# Pressure required for a target density in CsCu2Br3 (Cmcm)

The target is a density of 5.25 g/cm³ for CsCu2Br3 (Cmcm), within 0.04 g/cm³, and the setting to be found is the pressure. All runs use PBEsol in VASP 6.6.1. Calculations can be run only at the following settings: 0, 1, 2 and 3 GPa.

The search begins at 0 GPa. The result is 4.80 g/cm³. The value so far is too low. Since pressure raises the density, the next run moves to 2 GPa, which gives 5.44 g/cm³.

The straight line through the last two points crosses the target at about 1.4 GPa. Running at 1 GPa, the closest available setting, gives 5.25 g/cm³. That result is close enough to 5.25 g/cm³, and the search stops.